# A target minimum direct gap among crystals that contain aluminium

The question is which of 9 crystals that contain aluminium reaches a minimum direct gap of 1.03 eV, to within 0.20 eV. Each candidate is calculated in turn using B3PW91 in PySCF. All structures used here had first been relaxed with PBE. For every candidate, the mean atomic mass is known beforehand, as shown below.

| candidate | mean atomic mass (u) |
|---|---|
| Al3SbAs2 (P3m1) | 58.76 |
| AlN (wurtzite) | 20.49 |
| Al2GaSb2As (P3m1) | 73.69 |
| Al3P2N (P3m1) | 26.15 |
| AlInP2 (P-4m2) | 50.94 |
| GaAlP2 (P-4m2) | 39.66 |
| AlN (zinc blende) | 20.49 |
| Al2SbP (P-4m2) | 51.67 |
| AlGa2InAs4 (Pm) | 72.62 |

Earlier results for crystals that contain aluminium show that those with a higher mean atomic mass mostly have a smaller minimum direct gap. This was used to guide the choice of the next candidate.

1. The first calculation, for AlN (wurtzite), gives 5.91 eV.
2. The value lies above the target. The next candidate, Al2GaSb2As, has a higher mean atomic mass of 73.69 u and gives 1.07 eV.

This crystal is therefore the one the search was looking for.